### Step by step: reaching a chosen strain normal to the plane in Te (P3_121) by changing the biaxial strain in the (0001) plane

We want to find the biaxial strain in the (0001) plane at which Te (P3_121) has a strain normal to the plane of -1.2 %, allowing 0.2 % either way. Each run is a calculation with PBE+D3(BJ) in VASP. Runs are available at -3, -1.5, +1.5 and +3 % and at no other settings.

We start at -1.5 % and get 1.2 %.

Our current value is too high. Because a crystal that is stretched in a plane usually gets thinner across it, the next run uses +1.5 %, and the result is -1.2 %.

That is within the tolerance, and no further runs are needed.